### Share of Li replaced by Na as a control on the mean nearest-neighbour distance of Li2Se (antifluorite)

Our target is a mean nearest-neighbour distance of 2.7358 Å for Li2Se (antifluorite), within 0.0200 Å. We vary the share of Li replaced by Na and calculate each setting with LDA in SIESTA. Runs are available at 0, 12.5, 50, 87.5 and 100 % and at no other setting, so the answer must be one of these.

We begin at 0 %, which gives 2.5485 Å. Our first choice is the setting at one end of the range, and the result is too low. Only one side is left to search. We continue with 12.5 %, which gives 2.5721 Å. A straight line through the last two runs reaches the target at about 99 %. The nearest available setting is 100 %, which gives 2.8872 Å. We fit a straight line to the last two runs and read off about 58 %. The run at 50 %, nearest to that, gives 2.7487 Å. We are now within the tolerance, so no further run is needed. The search takes four runs in total.

Here are all the runs from this section, in the order we carried them out.

```
share replaced (%)  mean nearest-neighbour distance (Å)
0                                                2.5485
12.5                                             2.5721
100                                              2.8872
50                                               2.7487
```